Finding the strain along [100] under uniaxial stress that gives GaInSe2 (I4/mcm) the wanted volume per atom

The question is simple to state: what strain along [100] under uniaxial stress gives GaInSe2 (I4/mcm) a volume per atom of 23.953 Å³, to within 0.020 Å³? Calculations with LDA in VASP 6.6.1 provide the answer. The settings at which I am able to carry out runs are 0, +0.8, +1.6 and +2.4 %.

A run at 0 % comes first, and it yields 23.649 Å³.

My result is too low at this point. Since stretching a crystal usually gives it more volume, the next setting should be +1.6 %. It gives 23.846 Å³.

The linear estimate from the last two runs puts the target at about +2.47 %. The nearest setting I can use is +2.4 %, and there I get 23.951 Å³.

That meets the tolerance, and the search is complete.

To close, I list the runs described above in the table below, kept in the order in which I ran them.

| strain (%) | volume per atom (Å³) |
|---|---|
| 0 | 23.649 |
| 1.6 | 23.846 |
| 2.4 | 23.951 |